At which share of S replaced by Te does the formation energy of HfSnS4 (P2/m) reach −0.89 eV/atom, within 0.03 eV/atom? This is answered with r2SCAN+D3(BJ) calculations in VASP 6.6.1. The available settings are 0, 25, 50, 75 and 100 %. Runs at other values are not possible.

Run 1 is at 75 %. It gives −0.72 eV/atom. The value is above the target. With a single point the direction is not yet known, so we try 100 % next and get −0.53 eV/atom.

The linear estimate from the last two runs is about 53 %. The nearest setting that can be used is 50 %. It gives −0.87 eV/atom. This is within the tolerance, so the search stops here.